# How the density of InP (zinc blende) depends on share of P replaced by As

For InP (zinc blende), I searched for the share of P replaced by As that gives a density of 5.133 g/cm³, within 0.040 g/cm³. The runs used PBE in VASP. Any run would have to use one of 0, 25, 50, 75 and 100 %.

The first run, at 0 %, gives 4.577 g/cm³. My first run sat at the very end of the available settings. Its value came out too low. So the search can only move in one direction. I ran 25 % next. The result is 4.783 g/cm³. The linear estimate from the last two runs is about 67 %. I used 75 %, the closest setting, and got 5.147 g/cm³. This one is within the tolerance. The search is finished.